We search for the pressure that gives SiGe (zinc blende) a minimum direct gap of 3.096 eV within 0.020 eV. The minimum direct gap is calculated with G0W0@PBEsol in VASP. All crystal structures had previously been relaxed using LDA. Only the settings 0, 1, 2, 3 and 4 GPa are available for calculation.

Starting at 0 GPa, the result is 2.835 eV.

At the starting setting, which lies at one end of the range, the value came out too low. All remaining candidates lie on one side of this setting. Of these, 2 GPa was run next. Its result is 3.086 eV. This is within the tolerance. The search is complete.